**Matching a wanted refractive index within a set of crystals that contain zinc**

Here we search 11 crystals that contain zinc for a refractive index of 2.527, allowing 0.030. The calculations use LDA in VASP and treat one candidate at a time.

From earlier calculations, the band gap of each candidate is already known. The values are listed below.

```json
[
  {"candidate": "MgZnO2", "structure": "R-3m", "band gap (eV)": 2.84},
  {"candidate": "NaZnCO3F", "structure": "P-6m2", "band gap (eV)": 2.09},
  {"candidate": "Zn4SeS3", "structure": "P-43m", "band gap (eV)": 1.83},
  {"candidate": "ZnS", "structure": "zinc blende", "band gap (eV)": 2.13},
  {"candidate": "MgZn2Se3", "structure": "Imm2", "band gap (eV)": 1.63},
  {"candidate": "Mg2ZnO3", "structure": "P-3m1", "band gap (eV)": 3.34},
  {"candidate": "Mg3ZnS4", "structure": "P4/mmm", "band gap (eV)": 0.91},
  {"candidate": "Mg5ZnO6", "structure": "P-3m1", "band gap (eV)": 3.73},
  {"candidate": "Ca5ZnO6", "structure": "P-3m1", "band gap (eV)": 3.52},
  {"candidate": "Ca2ZnO3", "structure": "P-3m1", "band gap (eV)": 3.35},
  {"candidate": "Mg3ZnS4", "structure": "P3m1", "band gap (eV)": 2.65}
]
```

The choice is guided by what earlier results show for crystals that contain zinc. Within this group, a larger band gap mostly comes with a lower refractive index.

For Mg3ZnS4 (P4/mmm), the first crystal we calculate, the refractive index is 2.575. That lies above the target, so we look for a larger band gap. The choice is MgZn2Se3, whose band gap is 1.63 eV, and the result is 2.531. The value for MgZn2Se3, 2.531, lies within the tolerance, and we stop after two runs.